Using SIESTA 5.4.2 with PBE, I looked for the pressure at which the lattice parameter c of CaGa2 (P6_3/mmc) came to 7.28 Å, allowing a deviation of 0.01 Å. The calculations could only be run at 0, 0.5, 1 and 2 GPa.

My first run was at 0 GPa. It gave 7.35 Å. Since pressure usually shortens the lattice parameters and the current value was too high, the next run went to 0.5 GPa. That run gave 7.31 Å. The last two runs, joined by a straight line, pointed to about 0.87 GPa. The closest setting I could use was 1 GPa, and it gave 7.28 Å. That matched the target of 7.28 Å within the tolerance, so I stopped.